# Identifying, among crystals that contain fluorine, a crystal with the required density of states near the Fermi level

Calculations with SIESTA, using vdW-DF-cx, are performed candidate by candidate in order to find which of 13 crystals that contain fluorine has a density of states near the Fermi level of 0.743 states/eV per atom, within 0.020 states/eV per atom.

For each candidate the volume per atom has been computed before, and the results are set out here.

```
candidate  structure  volume per atom (Å³)
K2IrF6         P-3m1                14.855
LiIrF6           R-3                12.629
ScVF6          P-31m                14.630
K2AgPdF6       Fm-3m                15.925
Cs2AgPdF6      Fm-3m                16.856
Rb2AgPdF6      Fm-3m                16.228
WMoN2F2        P-6m2                11.889
TlCuF4          R-3m                13.238
Cu2NF          P-4m2                11.593
Cu2AsF         P-4m2                14.974
CsAgF3        I4/mcm                17.395
InF        CsCl type                17.744
AgSiF6           P-1                11.877
```

Earlier results for crystals that contain fluorine show that those with a larger volume per atom mostly have a lower density of states near the Fermi level, and this guides the choice of candidate. We begin with InF, which gives 0.040 states/eV per atom. The value lies below the target, and TlCuF4, whose volume per atom of 13.238 Å³ is smaller, is tried next. The result is 0.726 states/eV per atom. After two runs, TlCuF4 is found to meet the target of 0.743 states/eV per atom, with 0.726 states/eV per atom.